At which pressure does the minimum direct gap of MgGa2O4 (spinel) come to 5.03 eV, within 0.02 eV? Calculations with HSE06@PBE, run in GPAW, are used to answer this. Structures were relaxed beforehand with PBEsol, not with the method used here. Runs are restricted to the settings 0, 1.5, 3 and 6 GPa.

A first run at 0 GPa gives 5.00 eV. The result from the first run, made at one end of the settings, is too low. The search is thus confined to one side, and 3 GPa follows. The value obtained is 5.16 eV. The target is enclosed by the runs at 0 GPa and 3 GPa, so 1.5 GPa is run next and gives 5.08 eV. A target of 5.03 eV falls between the results of the adjacent settings 0 GPa and 1.5 GPa. Both miss the tolerance. The best available is 0 GPa, at 5.00 eV. The target is reached at about 0.6 GPa on a straight line between the two results.